**Search among films that contain sulfur for a target electron affinity**

Among 11 films that contain sulfur, we looked for an electron affinity of 5.079 eV to within 0.060 eV, calculating one candidate at a time with PBEsol in GPAW 26.7.0. The crystal structures had been relaxed with PBE before these calculations.

The table below lists the band gap of each candidate, taken from earlier calculations.

```
candidate	crystal structure	film	band gap (eV)
BaAg2S2(11-20)	P-3m1	8.8 Å	1.0
LiNbS3(11-20)	R3c	12.6 Å	0.9
Zn3Te2S(010)	Cm	12.6 Å	1.4
ZnHg2Se2S(010)	Cm	6.3 Å	1.1
Cd3Hg3Te2S4(11-20)	–	7 Å, S at the surface	0.6
ZnCdSeS(11-20)	P3m1	4.1 Å	2.5
AuPS4(100)	I-4	16.4 Å	0.2
ZnS(10-10)	wurtzite	6.7 Å	2.3
PtS(101)	P4_2/mmc	12.2 Å	0.3
Zn3TeSeS(11-20)	P3m1	6.1 Å	1.9
Zn4SeS3(10-10)	–	13 Å, Se at the surface	1.7
```

Earlier results for films that contain sulfur showed that those with a larger band gap mostly have a smaller electron affinity. This guided the choice of candidates.

1. For AuPS4(100), the first candidate, the result was 5.166 eV.
2. This was too high, so a crystal with a larger band gap came next: Cd3Hg3Te2S4(11-20), whose band gap is 0.6 eV. It gave 5.035 eV.

The result was within the tolerance, and the search ended with this crystal.